The biaxial strain in its plane at which the minimum direct gap of GaS (single layer) reaches 3.474 eV, within 0.080 eV, was determined from HSE06@PBE calculations performed with GPAW. All calculations were performed on geometries previously relaxed with PBEsol. No runs are possible at settings other than -3, -1.5, 0, +1.5 and +3 %.

At +3 %, a value of 2.836 eV was obtained. The first run was performed at an end of the range of settings and fell short of the target. The remaining candidates therefore lay on one side only, and the calculation was repeated with 0 %, giving 3.644 eV.

The runs at 0 % and +3 % lie on either side of the target. An intermediate setting, +1.5 %, was therefore used, and 3.222 eV was obtained. Although the target of 3.474 eV is bracketed by the results for the neighbouring settings 0 % and +1.5 %, both deviate from it by more than the tolerance. The best agreement is found for 0 %, with 3.644 eV. By linear interpolation, the target would be reached at roughly +0.6 %.